The aim is to find the biaxial strain in the (10-10) plane at which AlN (wurtzite) reaches a volume per atom of 10.53 Å³, to within 0.02 Å³. We use PBE+D3(BJ) calculations, run in VASP 6.6.1. We can only run the calculation at -0.8, 0, +0.8 and +1.6 %.

Our first run is at 0 % and gives 10.40 Å³. With the value too low at this point, the physics helps: stretching a crystal usually gives it more volume. Following that, the next setting is +0.8 %, which gave 10.52 Å³. This meets the target of 10.53 Å³ within the tolerance, so no further runs are needed.